Finding the pressure that gives KLaHfNbO6 (F-43m) the volume per atom I want

To find the pressure at which KLaHfNbO6 (F-43m) has a volume per atom of 13.085 Å³ (within 0.020 Å³), I ran a series of PET-MAD-S 1.6 calculations with UPET. Keep in mind that the available settings are limited to 0, 1.5, 3 and 4.5 GPa.

The search begins at 0 GPa, which gives 13.408 Å³. Because pressure lowers the volume per atom, a result that is too high points toward 3 GPa. Running that setting gives 13.195 Å³. A straight line through the last two runs reaches the target at about 4.5 GPa. The nearest available setting is 4.5 GPa, which gives 13.094 Å³. That is within the tolerance of the target, so the search stops here.